## Finding the pressure at which K2CuBiBr6 (Fm-3m) reaches a set minimum direct gap

Task: set the pressure so that the minimum direct gap of K2CuBiBr6 (Fm-3m) is 1.55 eV, within 0.01 eV. Method: PBE. Program: FLEUR. The choice of setting is limited to 0, 1, 2 and 4 GPa.

First run at 0 GPa. Result: 1.48 eV. Run 1 was at an end of the available range. The value was too low. The search continues on the one remaining side. Setting 1 GPa gives 1.55 eV. This matches 1.55 eV within the tolerance. The search stops after two runs.